We look for the biaxial strain in the (0001) plane that gives Zr3CN (R3c) a mean nearest-neighbour distance of 2.2837 Å, to within 0.0010 Å, using PET-OMat-S in UPET. The only settings we can calculate are 0, +1, +2 and +3 %.

First run at 0 %: 2.2759 Å. The current value is too low. Because stretching a crystal usually moves its atoms apart, the search continues with +2 % and gets 2.2932 Å. Drawing a straight line through the last two points puts the target near +0.9 %. At +1 %, the nearest option, we obtain 2.2838 Å. That is within the tolerance. The search takes three runs in total.